For CsSnIBrCl (P4/mmm) I wanted the strain along [100] under uniaxial stress at which the transverse strain reaches 0.174 %, within 0.030 %. I searched for it with PBE calculations in VASP 6.6.1. Runs can be done at -2.4, -1.2, +1.2 and +2.4 % and at no other setting.

I started at −2.4 %, which gave 0.379 %. The current value is too high. A crystal that is stretched in one direction usually shrinks across it, so I chose −1.2 % as the next setting. It gave 0.173 %.

Since this lies within the tolerance, no further runs were needed. The search took two runs in total. By interpolating between the runs, I place the exact target of 0.174 % at about −1.21 %.